## Matching a target formation energy within a set of crystals of space group R-3m that contain iodine

Goal: a formation energy of -1.1451 eV/atom, within 0.0200 eV/atom. Candidates: 8 crystals of space group R-3m that contain iodine. Method: PBE in CP2K, one candidate per run. Known in advance: the mean atomic mass of each candidate. Here it is:

<table>
<tr><th>candidate</th><th>mean atomic mass (u)</th></tr>
<tr><td>Na2ICl</td><td>52.1</td></tr>
<tr><td>Sr2IN</td><td>79.0</td></tr>
<tr><td>Ca2IN</td><td>55.3</td></tr>
<tr><td>Li2ICl</td><td>44.1</td></tr>
<tr><td>Li4AgI5</td><td>77.0</td></tr>
<tr><td>Ba2IN</td><td>103.9</td></tr>
<tr><td>Ca2AsI</td><td>70.5</td></tr>
<tr><td>K2ICl</td><td>60.1</td></tr>
</table>

For crystals of space group R-3m that contain iodine, a higher mean atomic mass mostly means a higher formation energy. We use this to choose the next candidate.

For Ca2IN, the first candidate, the formation energy is -1.2232 eV/atom.

Too low. We move to a higher mean atomic mass and pick K2ICl, whose mean atomic mass is 60.1 u. This gives -1.7901 eV/atom.

This is further from the target, not closer. So mean atomic mass does not explain everything. The search continues after K2ICl. Since the result is too low, we choose a crystal with a higher mean atomic mass. This is Ba2IN, at 103.9 u. Its result is -1.0944 eV/atom.

The result is above the target. Next: a crystal with a lower mean atomic mass, namely Sr2IN (79.0 u). Result: -1.1463 eV/atom.

The result is within the tolerance of the target. We have found the crystal.